The task is to find the pressure that puts the lattice parameter c of CaZrI2O2 (P4mm) at 9.0099 Å, with a tolerance of 0.0200 Å. We calculate with MACE-MPA-0+D3(BJ), using MACE. The available settings are 0, 0.5, 1 and 2 GPa. There are no runs at any other setting.

Starting point: 0 GPa, which gives 9.1324 Å.

Current value: too high. The physics says that pressure usually shortens the lattice parameters, so the next setting is 1 GPa, and it yields 8.8972 Å.

A straight line through the last two runs reaches the target at about 0.52 GPa. The nearest available setting is 0.5 GPa, which gives 8.9970 Å.

This lies within the tolerance of the target, and the search is done.